For AlGaInAs3 (Pm), the volume per atom should come to 26.83 Å³, within 0.30 Å³, and the task is to find the share of As replaced by Sb that does this. Calculations are made with PET-OMat-S+D3(BJ) in UPET 0.3.1. Runs are possible only at the following settings: 0, 33.3, 66.7, 83.3 and 100 %.

Starting at 100 %, the calculation gives 30.88 Å³.

The value from the first run, taken at an end of the range, was too high. The settings left to try all lie on the same side of it. Of these, 66.7 % is next, with a result of 28.76 Å³.

Linearly, the last two runs point to about 36 %. The run at 33.3 %, as close as the settings allow, gives 26.67 Å³.

That is close enough to the target of 26.83 Å³, and the search stops after three runs.